Finding the share of In replaced by B that sets the lattice parameter c of InAlN2 (Cm)

For InAlN2 (Cm), the share of In replaced by B is changed until the lattice parameter c is 5.38 Å, within 0.04 Å. All runs are done with PET-OMat-S in UPET. Only the values 0, 33.3, 66.7 and 100 % can be sampled in the calculations.

We start at 66.7 %. The result is 4.80 Å.

Too low so far. To find the direction, a second run is made at 33.3 %, giving 5.07 Å.

The last step went the right way but not far enough. The next run is at 0 %, further on, and gives 5.38 Å.

The result is within the tolerance, so the search stops. In total we made three runs.

The table below lists all runs in the order in which they were made.

```
share replaced (%)	c (Å)
66.7	4.80
33.3	5.07
0	5.38
```